Locating a target density among crystals of space group Pm

The search is for a crystal among 15 crystals of space group Pm whose density is 4.207 g/cm³, within 0.100 g/cm³. Candidates are calculated one at a time with r2SCAN+rVV10 in VASP.

The search can draw on the mean atomic mass of each candidate, already known and given in the table below.

| candidate | mean atomic mass (u) |
|---|---|
| Ge2Sn2Te2SeS | 94 |
| ReMoS4 | 68 |
| GeSnSe2 | 87 |
| MoSnSe2S2 | 73 |
| TiSnSeS3 | 57 |
| Pb4Bi4Te5Se5 | 150 |
| Ti4Te7Se | 97 |
| Si4Sn3C | 60 |
| WMo3Te7Se | 120 |
| B2PN | 17 |
| WMo3Te3Se3S2 | 96 |
| ZrWMo2Te6Se2 | 116 |
| Ge2Sn2Se3S | 81 |
| Ge4TeSeS2 | 70 |
| ZrHfSe2S2 | 82 |

The choice of candidates rests on earlier results for crystals of space group Pm: in these, a higher mean atomic mass usually comes with a higher density. WMo3Te3Se3S2 is taken first, with a result of 7.286 g/cm³. This is too high, so a crystal with a lower mean atomic mass comes next: TiSnSeS3, with a mean atomic mass of 57 u. It gives 4.259 g/cm³. The value of 4.259 g/cm³ for TiSnSeS3 meets the target, and the search ends after two runs.